Finding the share of Hf replaced by Zr that gives HfO2 (P4_2/nmc) the wanted maximum zone-centre vibration frequency

Question: at which share of Hf replaced by Zr does HfO2 (P4_2/nmc) reach a maximum zone-centre vibration frequency of 733 cm⁻¹, to within 2 cm⁻¹? The answer comes from r2SCAN calculations run in VASP. We only have calculations at 0, 25, 50, 75 and 100 %, so those are the settings to choose from.

The search begins at 100 %, with a result of 702 cm⁻¹. At the end of the range, the first run gave a value that is too low. That leaves settings on one side only. Next is 75 %, which gives 713 cm⁻¹. From the last two runs, a linear estimate gives roughly 30 %. The next run is at 25 %, the nearest available, and gives 726 cm⁻¹. The direction was right, the distance not yet. The next run, at 0 %, gives 732 cm⁻¹. This lands within the tolerance around the target of 733 cm⁻¹, so no further runs are needed.